This search looked for a crystal among 16 crystals that contain selenium whose mean nearest-neighbour distance came to 2.2773 Å within 0.0300 Å, calculating each candidate in turn with optB88-vdW in VASP 6.6.1.

The candidates and their known values of mean atomic mass were as follows.

```
candidate      structure  mean atomic mass (u)
HfSe2           P6_3/mmc                112.14
CoNiSe3              R-3                 70.91
Al4SeC2S             I-4                 30.37
MoSnSeS3            P3m1                 64.97
HfSe2          CdI2 type                112.14
AlCuSeS       I2_12_12_1                 50.39
Se2C              rutile                 56.65
LiGaSe2            P-4m2                 58.65
Al2TeSe              R3m                 65.13
CdPb2SeS2          P-3m1                111.65
AlWSe2S2            Cmmm                 72.15
MgCu2SiSe2S2        Fmm2                 50.19
GaAuSe2             P3m1                106.16
IrSe2             rutile                116.72
Pb2TeSe             R-3m                155.24
Zn5SnTeSe5          P3m1                 80.67
```

The choice of candidates followed earlier results for crystals that contain selenium, in which a higher mean atomic mass mostly came with a larger mean nearest-neighbour distance. The first candidate, CdPb2SeS2, gave a mean nearest-neighbour distance of 2.9095 Å. Since the value was above the target, the search moved to a lower mean atomic mass with MgCu2SiSe2S2, at 50.19 u, which gave 2.2830 Å. This crystal met the tolerance, and the search stopped after two runs.